**Finding the strain along [0001] under uniaxial stress that gives CuPt (R-3m) the wanted volume per atom**

At which strain along [0001] under uniaxial stress does the volume per atom of CuPt (R-3m) reach 14.090 Å³, within 0.010 Å³? I ran PBE calculations in SIESTA 5.4.2 to find out. The settings we could run are -1, 0, +1 and +2 %. Nothing in between was computed.

At 0 % the result is 14.011 Å³. Stretching a crystal usually gives it more volume. Given that the value is too low, +1 % is the sensible next setting, and it gives 14.084 Å³. With 14.084 Å³ at +1 %, the target is met. The search took two runs in all.